We determine the biaxial strain in the (0001) plane at which the density of B (R-3m) reaches 2.600 g/cm³, within 0.007 g/cm³, using PBEsol calculations in VASP. Calculations are available only at -3, -2, -1 and 0 %.

We begin at 0 %, which gives 2.507 g/cm³. The value so far is too low. Since stretching a crystal usually lowers its density, the next run used -1 %, which gave 2.554 g/cm³. A straight line through the last two runs reaches the target at about -2.0 %. The nearest available setting, -2 %, gives 2.602 g/cm³. The result meets the target of 2.600 g/cm³ within the tolerance, ending the search after three runs.